Strain along [0001] under uniaxial stress required for a target volume per atom in AlIn6As3P4 (R3m)

Goal: a volume per atom of 25.746 Å³ for AlIn6As3P4 (R3m), within 0.010 Å³, set by strain along [0001] under uniaxial stress. All runs are PBEsol calculations in VASP 6.6.1. The answer must come from runs at -0.5, 0, +0.5 and +1 %, since these are the only settings that can be computed.

The first run, at +1 %, gives 25.948 Å³. The value is too high. Since stretching a crystal usually gives it more volume, the next run uses +0.5 %, which gives 25.879 Å³. The last two runs, joined by a straight line, meet the target at roughly −0.46 %. The next run is at −0.5 %: 25.743 Å³. With this result inside the tolerance, the search ends. It took three runs.

The table gives every run from the preceding steps, ordered as they were performed.

| strain (%) | volume per atom (Å³) |
|---|---|
| 1 | 25.948 |
| 0.5 | 25.879 |
| −0.5 | 25.743 |